Search over pressure for a chosen Fermi velocity of ZnSnTe2 (R-3m)

Using PBEsol in VASP 6.6.1, I search for the pressure that gives ZnSnTe2 (R-3m) a Fermi velocity of 8.32 ×10⁵ m/s, with a tolerance of 0.05 ×10⁵ m/s. The workflow only runs at a fixed set of settings, so I can choose among 0, 1, 2, 3 and 4 GPa and no other values.

At 0 GPa, the first calculation yields 7.82 ×10⁵ m/s.

Because the first run, at the end of the range, gave a value that was too low, I could only move in one direction. I chose 2 GPa and obtained 8.31 ×10⁵ m/s. With that, the target is met and no further runs are needed.